Calculations with r2SCAN+D3(BJ) in the unnamed code were used to find the share of Ba replaced by Sr at which the electronic permittivity of BaO (NiAs type) came to 3.846, to within 0.030. Runs were available for 0, 33.3, 66.7, 83.3 and 100 %, and only for these.

The run at 83.3 % came first and yielded 3.746.

The value was below the target. With one run only the direction was unknown, so 100 % was tried next, giving 3.626.

Taking a straight line through the previous two runs, the target lay at about 69 %. 66.7 % was the nearest setting available and gave 3.864.

The search ended here, since the result was within the tolerance.